Which of these 13 films that contain aluminium reaches an ionisation energy of 6.5 eV (within 0.1 eV)? We check one candidate after another with PBEsol calculations in GPAW. All geometries were relaxed with PBE beforehand. The table below lists the band gap for each candidate, as found in earlier calculations.

```
candidate           crystal structure                    film  band gap (eV)
Al3Ga2As3P2(100)                 Imm2                   8.0 Å           1.20
AlSb(110)                 zinc blende                  17.6 Å           0.67
Al4GaAs5(100)                    Imm2                   6.1 Å           0.30
Sc3Al2InN6(11-20)                   –  9 Å, In at the surface           0.47
Al6Ga4Sb5As5(100)                   –  8 Å, Sb at the surface           0.55
GaAlN2(11-20)                    P3m1                   4.8 Å           1.55
AlGaAsN(11-20)                    R3m                   7.2 Å           0.39
AlBPN(11-20)                     P3m1                   6.3 Å           1.86
AlB2P3(11-20)                    P3m1                   6.8 Å           0.64
Al2GaSb2As(11-20)                P3m1                   4.3 Å           1.55
Al5Ga3B2N10(11-20)                  –   8 Å, B at the surface           2.11
Al4GaP5(100)                      I-4                   8.7 Å           0.68
AlGaO3(0001)                      R-3                   8.9 Å           3.48
```

To choose among the candidates, we lean on earlier results for films that contain aluminium. In those, a larger band gap mostly came with a higher ionisation energy. The first candidate is Al2GaSb2As(11-20), and its ionisation energy comes out as 5.1 eV. That is too low. The next candidate, AlGaO3(0001), has a larger band gap (3.48 eV) and gives 6.5 eV. So this crystal matches within the tolerance, and the search stops here.